### Finding the biaxial strain in the (10-10) plane that gives Zr2Hf2C3N (R-3m) a chosen density

This record follows a search for the biaxial strain in the (10-10) plane that brings the density of Zr2Hf2C3N (R-3m) to 9.607 g/cm³, within 0.020 g/cm³. All runs used PBE in VASP. Keep in mind that runs exist for -0.8, 0, +0.8 and +1.6 % only.

We start at 0 %, which gives 9.714 g/cm³. At this point the result is too high. It is known that stretching a crystal usually lowers its density. The search therefore continues with +1.6 %, and the value becomes 9.484 g/cm³. From a linear estimate based on the last two runs, the target should lie at about +0.74 %. Running at +0.8 %, the closest available setting, gives 9.598 g/cm³. Since this is within the tolerance, the search is complete.